At which biaxial strain in its plane does the mean nearest-neighbour distance of ReWO6 (single layer) reach 1.8058 Å, within 0.0020 Å? Calculations with PET-MAD-S 1.6 in UPET answer this question. For this search, the permitted settings are 0, +1.2, +2.4 and +4.8 % and no others.

The search begins at 0 %, which gives 1.7937 Å. So far the value is too low. Since stretching a crystal usually moves its atoms apart, the next setting lies on the side that corrects this, and +2.4 % gives 1.8105 Å. From a linear estimate through the last two runs, the target lies at about +1.7 %. The closest setting, +1.2 %, gives 1.8017 Å. The search ends without a match. Between +1.2 % and +2.4 %, which are neighbours among the available settings, the target of 1.8058 Å is bracketed, yet both results miss the tolerance. The nearer one belongs to +1.2 % (1.8017 Å), and linear interpolation puts the target at about +1.8 %.